**Finding the biaxial strain in its plane that gives InSe (single layer) a target maximum zone-centre phonon frequency without LO shift**

The task is to find the biaxial strain in its plane that puts the maximum zone-centre phonon frequency without LO shift of InSe (single layer) at 225.8 cm⁻¹, with a tolerance of 0.6 cm⁻¹. We calculate with PET-MAD-S 1.6, using UPET. The available settings are 0, +1, +2 and +3 %. There are no runs at any other setting.

The first run is at 0 % and gives 229.8 cm⁻¹.

Too high at an extreme setting means the search can only move one way. The next run uses +1 % and returns 225.8 cm⁻¹.

That is close enough to 225.8 cm⁻¹, within the tolerance, so the search ends after two runs.